### Transverse speed of sound of ZnCd5Te3Se3 (Cm) as a function of share of Cd replaced by Hg

This section finds the share of Cd replaced by Hg giving ZnCd5Te3Se3 (Cm) a transverse speed of sound of 1.698 km/s, within 0.030 km/s, using Stillinger-Weber calculations in LAMMPS 22 Jul 2025. Calculations are available only at 0, 20, 60, 80 and 100 %.

The search starts at 0 %, which gives 2.088 km/s. 60 % is run second. The first run used an extreme setting and gave too high a value, which leaves only settings on one side. The value for 60 % is 1.715 km/s. With 1.715 km/s at 60 %, the target of 1.698 km/s is met after two runs.